Question: at what share of Na replaced by Ag does the Young's modulus of NaLiSe (half-Heusler) reach 35.42 GPa, within 0.70 GPa? I answered this with PBE calculations in GPAW. There are no runs outside 0, 25, 50, 75 and 100 %, so intermediate settings cannot be checked.

I began at 75 % and got 40.84 GPa. Above the target, and one run cannot tell which way to move. At 100 %: 44.64 GPa. A straight line through the last two runs hits the target at about 39 %. The nearest available setting is 50 %, which gives 36.84 GPa.

Continuing in the same direction to 0 % gives 31.76 GPa. From a linear estimate the target lies at about 36 %, so next is 25 %, the closest available. It gives 33.54 GPa. Result: no match. The neighbouring settings 25 % and 50 % straddle 35.42 GPa, and neither is within the tolerance. 50 % is nearest, at 36.84 GPa, and a linear estimate between them places the target at about 39 %.